Finding the biaxial strain in the (001) plane that gives Ta4Ru2N3 (C2/m) the wanted volume per atom

This search looks for the biaxial strain in the (001) plane that brings the volume per atom of Ta4Ru2N3 (C2/m) to 12.697 Å³, within 0.010 Å³, using MACE-MPA-0 in MACE. Calculations are available at -0.75, 0, +0.75 and +1.5 % and at no other settings.

A first calculation at -0.75 % yields 12.606 Å³.

Next run: +0.75 %, chosen because the value is too low and stretching a crystal usually gives it more volume. It gives 12.795 Å³.

Drawing a straight line through the last two results puts the target near -0.03 %. Next run at 0 %, the nearest available, gives 12.701 Å³.

This is within the tolerance, so the search ends.